### Finding the biaxial strain in the (10-10) plane at which SiGe (R-3m) reaches a target density

This workflow looks for the biaxial strain in the (10-10) plane that brings the density of SiGe (R-3m) to 3.71 g/cm³, allowing a deviation of 0.01 g/cm³, and answers the question with PET-OMat-S calculations in UPET 0.3.1. No runs can be made between the listed settings, which are 0, +1, +2 and +3 %.

The initial run is made at 0 % and returns 3.81 g/cm³. The latest result is too high. The next setting is taken from the side indicated by the fact that stretching a crystal usually lowers its density, so the search proceeds to +1 %, where the value is 3.75 g/cm³. A linear estimate based on the last two runs gives about +1.7 %, and the run at the nearest available setting, +2 %, results in 3.69 g/cm³. Because the results for the neighbouring settings +1 % and +2 % bracket the target of 3.71 g/cm³ without either lying within the tolerance, no setting is selected. The nearer one is +2 %, which gives 3.69 g/cm³. A straight line through both results meets the target at approximately +1.7 %.